# Finding the strain along [0001] under uniaxial stress at which ZrSi3GeSnN8 (R3m) reaches a set effective hole mass

Goal: an effective hole mass of 0.431 mₑ for ZrSi3GeSnN8 (R3m), within 0.010 mₑ, by adjusting the strain along [0001] under uniaxial stress. All runs use r2SCAN in GPAW 26.7.0. The available settings are -1.2, 0, +1.2 and +2.4 %. I cannot run the calculation at any other value.

The run at 0 % comes first and gives 0.496 mₑ. Since the result is too high and one point does not show the direction, I add a run at +1.2 %. It yields 0.427 mₑ. The run at +1.2 % meets the target of 0.431 mₑ with 0.427 mₑ, after two runs in total. By interpolation between runs, the setting for exactly 0.431 mₑ is about +1.13 %.